At which strain along a shortest lattice vector under uniaxial stress does the band gap of InS (single layer) reach 2.525 eV, within 0.020 eV? Calculations with HSE06@PBE in GPAW can answer this. The crystal structures were relaxed beforehand with a different method, PBEsol. Runs were possible at a fixed set of settings only. These were 0, +1.5, +3 and +4.5 %.

The search begins at 0 %, with a result of 2.763 eV.

The first run sat at one end of the range of settings, and its value was too high. That leaves only settings on one side. The next run uses +1.5 %. It gives 2.652 eV.

Draw a straight line through the last two points. It reaches the target near +3.2 %. At +3 %, the nearest option, the result is 2.535 eV.

This is close enough. At +3 %, the value is 2.535 eV. The search took three runs.